There are 9 crystals that contain gallium. We need one with a band gap of 1.996 eV within 0.080 eV. Each candidate is run separately with r2SCAN in VASP. The input structures had already been relaxed using PBEsol.

The table lists the known mean atomic mass of each candidate.

```
candidate            mean atomic mass (u)
TaMnGa2 (Cmmm)                       93.8
Al6Ga4In2As3P9 (P1)                  48.9
AlGa5N6 (R3)                         38.3
Al2GaInS6 (Cm)                       43.1
LuGaN2 (P4/mmm)                      68.2
Al4GaSb5 (Cm)                        78.6
GaRu3 (I4/mmm)                       93.2
AlGaCu2O4 (C2/m)                     36.0
Al2GaInS6 (P-3m1)                    43.1
```

Guide for the choice: among crystals that contain gallium, a higher mean atomic mass has mostly come with a smaller band gap in earlier results.

First candidate: Al6Ga4In2As3P9. Its band gap is 1.653 eV. Below target. Next candidate: Al2GaInS6 (Cm), whose mean atomic mass is lower at 43.1 u. Result: 1.950 eV. This crystal fits the target 1.996 eV. The search ends here, after two runs.